**Identification of a crystal with a given ionisation energy among films that contain sulfur**

The target is an ionisation energy of 5.848 eV, with a tolerance of 0.030 eV, and the candidates are 10 films that contain sulfur. Their ionisation energy is calculated individually with LDA in CP2K 2026.2. The structures used here are those obtained earlier by relaxation with PBEsol. Earlier calculations provide the band gap for all candidates. These values are collected below.

```json
[
  {"candidate": "InTlS2(11-20)", "crystal structure": "R-3m", "film": "3.8 Å", "band gap (eV)": 1.507},
  {"candidate": "CdSO4(100)", "crystal structure": "Pmn2_1", "film": "6.5 Å", "band gap (eV)": 2.865},
  {"candidate": "Zn3Cd2Se2S3(11-20)", "crystal structure": "R3m", "film": "6.0 Å", "band gap (eV)": 2.033},
  {"candidate": "Na3AsS4(001)", "crystal structure": "I-43m", "film": "10.5 Å", "band gap (eV)": 1.618},
  {"candidate": "ZnS(11-20)", "crystal structure": "R3m", "film": "5.7 Å", "band gap (eV)": 2.597},
  {"candidate": "NaBS2(110)", "crystal structure": "P2_1/c", "film": "8.5 Å", "band gap (eV)": 1.991},
  {"candidate": "Zn5Se2S3(100)", "crystal structure": "C2", "film": "17.3 Å", "band gap (eV)": 1.204},
  {"candidate": "Zn3Cd2SeS4(11-20)", "crystal structure": "R3m", "film": "5.9 Å", "band gap (eV)": 1.885},
  {"candidate": "Hg5Se2S3(11-20)", "crystal structure": "R3m", "film": "8.5 Å", "band gap (eV)": 0.773},
  {"candidate": "Ag2S(100)", "crystal structure": "Cmcm", "film": "9.3 Å", "band gap (eV)": 1.293}
]
```

The selection relies on a trend found earlier for films that contain sulfur: a larger band gap mostly accompanies a higher ionisation energy. The first candidate is CdSO4(100), whose ionisation energy comes out as 7.932 eV. The result exceeds the target. The next candidate is therefore Zn5Se2S3(100), whose band gap is smaller at 1.204 eV. Its result is 5.700 eV. By a linear estimate, the target corresponds to a band gap of about 1.314 eV. The candidate nearest to this, Ag2S(100) at 1.293 eV, yields 5.848 eV. This is the crystal that was looked for, and the search stops here.